## Tuning the lattice parameter a of Ge11Sn5 (P3m1) by pressure

For Ge11Sn5 (P3m1), the lattice parameter a depends on the pressure. This search finds the pressure that gives a lattice parameter a of 4.179 Å, within 0.004 Å. The calculations are done with PET-MAD-S 1.6 in UPET. Only the settings 0, 1, 2 and 3 GPa are available for runs.

A first calculation is made at 0 GPa. It returns 4.229 Å. The value so far is too high. Since pressure usually shortens the lattice parameters, the next setting is taken from the side this points to. That setting is 1 GPa. It gives 4.203 Å.

The linear estimate through the two latest points is 1.9 GPa. Rounded to an available setting, this is 2 GPa. The calculation there gives 4.178 Å. This value lies within the tolerance. The search is complete after three runs.

The following table summarizes every run. Rows follow the order in which the runs were made.

| pressure (GPa) | a (Å) |
|---|---|
| 0 | 4.229 |
| 1 | 4.203 |
| 2 | 4.178 |